## Finding the biaxial strain in the (0001) plane that gives Ba2MnCrO6 (P-3m1) a chosen mean nearest-neighbour distance

This section searches for the biaxial strain in the (0001) plane that gives Ba2MnCrO6 (P-3m1) a mean nearest-neighbour distance of 2.1331 Å, within 0.0010 Å, using PET-OMat-S in UPET 0.3.1. Runs are limited to -1, 0, +1 and +2 %, and no other setting can be chosen.

A first run at 0 % yields 2.1263 Å.
So far the result is too low, and stretching a crystal usually moves its atoms apart. The search therefore moves to +2 %, on the side that corrects this, and obtains 2.1420 Å.
From a straight line through the last two points, the target should lie near +0.9 %. The nearest setting we can use is +1 %, and it gives 2.1335 Å.
This meets the target within the tolerance, and the search is complete after three runs.